The workflow calculates the band gap of 9 crystals of space group P-6m2, one at a time. It stops when a result lies within 0.100 eV of 5.599 eV. The calculations use HSE06@PBE in GPAW. Structure relaxation was done in a separate step with r2SCAN+rVV10.

Each candidate's mean atomic mass is available before the search starts. The values are as follows.

| candidate | mean atomic mass (u) |
|---|---|
| WMoTe4 | 132 |
| AlN | 20 |
| BN | 12 |
| Ga2SeS | 63 |
| AlBN2 | 16 |
| B2PN | 17 |
| SiC | 20 |
| WMoS4 | 68 |
| GaN | 42 |

In earlier results for crystals of space group P-6m2, the mean atomic mass and the band gap mostly move in opposite directions. Candidates with a higher mean atomic mass are therefore expected to have a smaller band gap. This guides the choice.

The search starts with WMoS4. The result is 1.447 eV.

The target is higher than this result. The next choice is AlBN2, whose mean atomic mass is lower, at 16 u. It gives 3.809 eV.

The value falls short of the target. A crystal with a lower mean atomic mass is chosen next: BN, at 12 u. It gives 5.645 eV.

Its result matches the target of 5.599 eV within the tolerance. This crystal is the one sought.